The question addressed here is which isotropic strain brings the energy above the undeformed crystal of InP (zinc blende) to 35 meV/atom, to within 2 meV/atom, and it is answered by a series of r2SCAN calculations with the unnamed plane-wave code. Runs are available at -3, -2.5, -2, -1.5, -1 and -0.5 % and at no other setting.

The search opens with a run at -1.5 %, which gives 12 meV/atom.

As the current result is too low and the energy rises as the crystal is deformed further, the search continues on the side this indicates, with -2 %. That run gives 21 meV/atom.

Since the previous step was in the right direction but too short, we proceed to -2.5 %, where the result is 34 meV/atom.

Since this falls inside the tolerance, the search ends, after three runs in total.